The aim is to find the biaxial strain in the (111) plane at which the minimum direct gap of SiO2 (Fd-3m) reaches 9.022 eV, within 0.020 eV, using mBJ calculations in VASP. Before these calculations, all structures were relaxed with PBEsol. For now, the runs are limited to the settings -1, -0.5, 0, +0.5 and +1 %.

At 0 %, the first result is 8.924 eV. Next comes +0.5 %, because the value is too low and one run alone does not tell which way to go. This gives 8.850 eV.

Following a linear estimate from the last two results, the target lies near -0.66 %, so the next run is at -0.5 %. It gives 9.022 eV. The target is reached at -0.5 %, with 9.022 eV. In total, three runs were needed.